### Which of the crystals that contain tin reaches a given formation energy

The runs below search 10 crystals that contain tin for one whose formation energy is -2.3299 eV/atom, allowing 0.1000 eV/atom either way. Each run covers one candidate and uses r2SCAN+rVV10 in the unnamed plane-wave code.

The following table collects the volume per atom of the candidates, as found in earlier calculations.

```
candidate,structure,volume per atom (Å³)
Si2GeSn,P31m,23.874
Cu4SiGeSn2O12,R3,9.937
Sr2HfSnO6,Fm-3m,13.550
InAg4Sn2Sb,I4/mmm,23.153
TiTl4SnF12,P-3m1,15.922
CdSnTe2,P4mm,32.769
Zr3SnS8,P-3m1,23.024
MgSnO3,R-3,11.194
Y2CoSn8,P4/mmm,23.759
HgSnPb4Se6,P-3m1,27.531
```

For crystals that contain tin, the volume per atom and the formation energy have mostly risen together in earlier results. Those with a larger volume per atom tend to have a higher formation energy, and this guides the choice.

For the first candidate, Y2CoSn8, the calculation gives -0.2846 eV/atom.

Too high, so the next choice is MgSnO3, whose volume per atom is smaller (11.194 Å³). The result is -2.3785 eV/atom.

This crystal meets the target of -2.3299 eV/atom, which ends the search.